The strain along [111] under uniaxial stress giving a uniaxial stress of 1.12 GPa ± 0.10 GPa for GePb (zinc blende) is sought. Runs are made with PBEsol in GPAW. The available settings are limited to -1.6, -0.8, +0.8 and +1.6 %.

A first run at -1.6 % gives -1.20 GPa. The value so far is too low. Since more stretching needs more tensile stress, the next setting was taken on the side this indicates: +0.8 %, which gave 0.58 GPa.

The linear estimate is about +1.53 %. Nearest setting: +1.6 %. Result: 1.16 GPa. Result accepted: +1.6 % gives 1.16 GPa, after three runs in all.